### Finding a crystal with a chosen minimum direct gap among crystals that contain aluminium

The goal is a minimum direct gap of 3.4 eV, within 0.1 eV, found among 14 crystals that contain aluminium. The minimum direct gap of each candidate is calculated in turn with r2SCAN in VASP 6.6.1.

For reference, the table below gives the mean nearest-neighbour distance of the candidates, taken from earlier calculations.

```
candidate,mean nearest-neighbour distance (Å)
AlInSbP (P3m1),2.50
Y2ScAlN4 (P4mm),2.12
NbAlO4 (Cmmm),1.94
Al5GaAs6 (Cm),2.46
ScAlN2 (Pna2_1),1.93
Al2GaBAs4 (Cm),2.28
AlB3P4 (Cm),2.01
ScNb2AlO8 (Cm),1.90
AlGaIn2N4 (I-4),1.97
AlCoBi2O6 (R3),1.99
Al3Ga3AsP5 (P3m1),2.37
AlAuTe2 (I-42d),2.67
Sc3AlN4 (P2/m),2.17
Al2SnPbO6 (R32),1.98
```

For crystals that contain aluminium, the mean nearest-neighbour distance and the minimum direct gap have mostly moved in opposite directions in earlier results. So we pick candidates with that in mind.

First up is AlInSbP, with a minimum direct gap of 0.4 eV. The result is too low. We move to ScNb2AlO8, whose mean nearest-neighbour distance is smaller at 1.90 Å, and get 4.1 eV. By a linear estimate, the target needs a mean nearest-neighbour distance of about 2.01 Å. Among the remaining crystals, AlB3P4 is closest at 2.01 Å. Its result is 1.1 eV. Drawing a straight line through the last two results, the target should lie near a mean nearest-neighbour distance of 1.93 Å. The closest remaining candidate is ScAlN2 (1.93 Å), which gave 3.4 eV. Found it after four runs. The search ends.